We searched for the pressure that brought the lattice parameter c of ScAlGa2N4 (Pm) to 5.5375 Å, within 0.0030 Å, using PET-OMAD-S+D3(BJ) calculations in UPET. Runs were limited to 0, 2, 4 and 6 GPa, and the answer was sought among these settings only.

The first run, at 0 GPa, gave 5.5943 Å. The result was too high, and it is known that pressure usually shortens the lattice parameters. The search therefore moved to 2 GPa, which gave 5.5748 Å. From the last two runs, a linear estimate placed the target near 5.8 GPa. We used the closest available setting, 6 GPa, and obtained 5.5388 Å. This was within the tolerance, and the search ended there.